## Adjusting pressure to reach a target density for SrLa2Sn3O9 (P-3m1)

I want the pressure that brings the density of SrLa2Sn3O9 (P-3m1) to 6.91 g/cm³, within 0.03 g/cm³, and I find it through PET-OMat-S calculations in UPET 0.3.1. Calculations can be run at 0, 2.5, 5 and 10 GPa, but not at values in between or beyond these.

At 0 GPa, the first calculation yields 6.32 g/cm³. The value so far is too low. Since pressure raises the density, I moved to 2.5 GPa, which gave 6.48 g/cm³.

A linear estimate from the last two runs puts the target near 9.2 GPa, so I run at 10 GPa, the closest setting available. It gives 6.90 g/cm³. That is within the tolerance, so the search stops here.